At which strain along [100] under uniaxial stress does the uniaxial stress of Y2Sc3N5 (C2/m) come to 5.63 GPa, within 0.60 GPa? Calculations with MACE-MPA-0 in MACE answer this. At present, the runs are limited to -1.6, -0.8, +0.8 and +1.6 %.

The search opens with a run at +0.8 %, which gives 2.97 GPa. So far the result is too low, and more stretching needs more tensile stress. This points to +1.6 % as the next setting. It gives 5.90 GPa. Since this lies within the tolerance of the target, no further runs are needed. Interpolated between the runs, +1.526 % is roughly where exactly 5.63 GPa would be reached.